The task is to pick, from 11 crystals that contain lithium, a crystal whose minimum direct gap is 2.083 eV, give or take 0.100 eV. Each candidate is calculated in turn with PBE, using GPAW. Before these calculations, the crystal structures had been relaxed with PBEsol. The table below lists the mean atomic mass of each candidate, which is already known:

\begin{tabular}{lrr}
\hline
candidate & structure & mean atomic mass (u) \\
\hline
LiAgCl2 & R-3m & 46 \\
LiSbF6 & R-3 & 30 \\
LiNbO3 & C2/c & 30 \\
KLiTa2O6 & C2 & 50 \\
Li2O & antifluorite & 10 \\
Li2Ta3NbAg2O12 & R3 & 53 \\
Li2NbBiO6 & R3 & 41 \\
LiAg2BrCl2 & P3m1 & 62 \\
Li2HfO3 & C2/c & 40 \\
Li4PC2N3 & Amm2 & 12 \\
Cs2LiInBr6 & P4/mmm & 87 \\
\hline
\end{tabular}

Let us use what is already known about crystals that contain lithium. For these crystals, earlier results show that a higher mean atomic mass mostly comes with a smaller minimum direct gap, and this helps us decide which candidate to try.

The first candidate is LiAg2BrCl2. Its minimum direct gap comes out as 1.817 eV. Too low, so next comes Li2Ta3NbAg2O12 with a lower mean atomic mass of 53 u, giving 2.064 eV. This lies close enough to 2.083 eV, so the search ends with this crystal after two runs.